The question is which of 14 crystals that contain oxygen has a shear modulus of 80.4 GPa, within 3.0 GPa. The shear modulus is calculated with SevenNet-l3i5 in SevenNet, one candidate at a time.

The table below lists the formation energy of every candidate, taken from earlier calculations.

```
candidate            formation energy (eV/atom)
K2TaBiO6 (Fm-3m)                        -1.8707
Ba2SrHf3O9 (P4/mmm)                     -3.3773
Na4SiGeSO5 (Cm)                         -1.8139
Ba2ZrRuO6 (Fm-3m)                       -2.4977
Li2LuInO4 (I-4m2)                       -2.3702
Sc2ZrSiO7 (Cm)                          -3.2275
HfTiPb2O6 (Fm-3m)                       -2.4166
In4TeSeO4 (Cmmm)                        -0.9726
HfSnPb4Sb2O13 (Cm)                      -1.7198
Sr4ScNbO8 (C2/m)                        -2.9647
ZrO2 (P2_1/c)                           -3.3484
ScIn3O6 (R3)                            -2.0421
Mg3ScGaO6 (R3m)                         -2.6695
Na6Te2ClO8F (Fm-3m)                     -1.5729
```

Among crystals that contain oxygen, a higher formation energy has mostly come with a lower shear modulus in earlier results, which guides the selection.

The first candidate is HfSnPb4Sb2O13, with a shear modulus of 66.5 GPa. This result is too low, so a crystal with a lower formation energy is taken next: ScIn3O6, with a formation energy of -2.0421 eV/atom. It gives 61.1 GPa. For ScIn3O6, the result departs from the target despite the rule of thumb. The formation energy is evidently not the only factor, and the search proceeds. Since the result is too low, Ba2ZrRuO6 is taken next, with its lower formation energy of -2.4977 eV/atom. It gives 77.8 GPa. This crystal is therefore the one sought, found after three runs.